Calculations with PBE in VASP are carried out at several values of the strain along [001] under uniaxial stress until the volume per atom of Ba2HfTaO6 (P4/mmm) lies within 0.01 Å³ of 14.16 Å³. Only the settings -3.6, -2.4, -1.2 and 0 % may be used for the runs.

The first calculation, at −1.2 %, yields 14.26 Å³. It is known that stretching a crystal usually gives it more volume. With the current value too high, the appropriate next setting is therefore −2.4 %, giving 14.16 Å³. That result lies within the tolerance, and the search is complete.